For Zn3CdTe2Se2 (Pm) I look for the biaxial strain in the (001) plane at which the in-plane stress comes to 1.305 GPa, within 0.300 GPa, using Stillinger-Weber calculations in LAMMPS. Runs are possible at -2.4, -1.2, +1.2 and +2.4 %, and at no other settings.

Starting at -1.2 %, I find -1.425 GPa. The value so far is too low. Since more stretching needs more tensile stress, I move to +2.4 %, which gives 2.507 GPa. A straight line through the last two runs reaches the target at about +1.3 %. The nearest setting available is +1.2 %, which gives 1.308 GPa. That meets the target 1.305 GPa within the tolerance, and I stop.

All the runs I went through are set out below in the order in which they were done.

```
strain (%),in-plane stress (GPa)
-1.2,-1.425
2.4,2.507
1.2,1.308
```